To find the biaxial strain in the (001) plane that brings the band gap of SiGe (zinc blende) to 0.494 eV (within 0.020 eV), a series of LDA calculations was run in SIESTA 5.4.2. Only the following settings can be checked: -2.4, -1.6, -0.8 and 0 %.

A first calculation at 0 % returns 0.537 eV. The first run used the setting at one end of the range, and its value came out too high. Only settings on one side remain, so -0.8 % is next. It gives 0.447 eV. Since the results for -0.8 % and 0 % enclose the target of 0.494 eV and both lie outside the tolerance, no available setting works. Of the two, 0 % is closer, giving 0.537 eV. A straight line between them meets the target near -0.38 %.